The aim is to find the strain along [001] under uniaxial stress at which the density of TaNbAl6 (C2/m) equals 5.68 g/cm³, within a tolerance of 0.01 g/cm³. The calculations use r2SCAN in VASP. The set of settings at which calculations were possible is limited to 0, +0.8, +1.6 and +2.4 %.

Calculated at +0.8 %, the value is 5.74 g/cm³. At this stage the result is too high. It is known that stretching a crystal usually lowers its density, and the search therefore moves to +2.4 %. This setting gives 5.68 g/cm³. The result is therefore within the tolerance, and the search concludes.